The question here is at which strain along [001] under uniaxial stress the volume per atom of Nb3VC2N2 (Cm) reaches 10.529 Å³, within 0.006 Å³, and we answer it with PBEsol calculations in VASP 6.6.1. Only the settings -1, 0, +1 and +2 % are available for runs, so the search is limited to these.

The first run, at 0 %, gives 10.446 Å³.

Our current value is too low. Physics points the way here: stretching a crystal usually gives it more volume. Following that, we moved to +2 % and obtained 10.532 Å³.

That is close enough to the target of 10.529 Å³, and no further runs are needed.

Between the runs, the value of 10.529 Å³ would be hit exactly at around +1.93 %.